We have been determining, by calculation with PBE in Quantum ESPRESSO 7.5, which pressure gives NbN (NiAs type) a density of 8.8 g/cm³ to within 0.1 g/cm³. The set of settings we were able to run comprises 0, 5, 10, 15 and 20 GPa and nothing else.

We began at 0 GPa and obtained 8.3 g/cm³. The value obtained so far was too low, and since pressure raises the density, the search moved to 5 GPa, which gave 8.4 g/cm³. From a linear estimate based on the last two runs we expected the target at about 25.0 GPa, so we ran at 20 GPa, the closest setting available, and obtained 8.8 g/cm³. Since this is within the tolerance, the search was complete.